Searching crystals of space group F-43m that contain ruthenium for a target density of states near the Fermi level

Which of 12 crystals of space group F-43m that contain ruthenium has a density of states near the Fermi level of 1.3 states/eV per atom, within 0.1 states/eV per atom? The density of states near the Fermi level is calculated for one candidate at a time. The calculations use PBEsol in Quantum ESPRESSO 7.5.

For each candidate, the volume per atom has already been calculated. The values are collected below.

```
candidate	volume per atom (Å³)
TaAlAgRu	15.468
AlCoNiRu	11.856
CoNiCuRu	11.710
HfCoNiRu	13.684
TaRuWMo	15.394
HfInIrRu	16.330
Li2AlRu	13.043
TiCoNiRu	12.457
TiNiRuW	13.824
HfTlIrRu	16.750
TaNbRuW	15.811
TaCoNiRu	13.121
```

Among crystals of space group F-43m that contain ruthenium, a larger volume per atom mostly goes with a lower density of states near the Fermi level. Earlier results show this. We use it to pick the next candidate. TaCoNiRu is calculated first. The result is 1.0 states/eV per atom. The value is too low. The next crystal, CoNiCuRu, has a smaller volume per atom: 11.710 Å³. It gives 1.3 states/eV per atom. This is the crystal we were looking for.